MACE-MPA-0 calculations in MACE 0.3.16 are used to find the strain along [010] under uniaxial stress at which the mean nearest-neighbour distance of MgCd2HgSe4 (Pmm2) equals 2.6431 Å to within 0.0010 Å. Runs are available at -3, -1.5, 0, +1.5 and +3 % and at no other settings.

A first calculation at 0 % returns 2.6492 Å. The value obtained so far is too high. Since stretching a crystal usually moves its atoms apart, the next run uses -1.5 %, which gives 2.6427 Å.

This is within the tolerance, so the search is complete. By interpolation, the setting for exactly 2.6431 Å lies at about -1.41 %.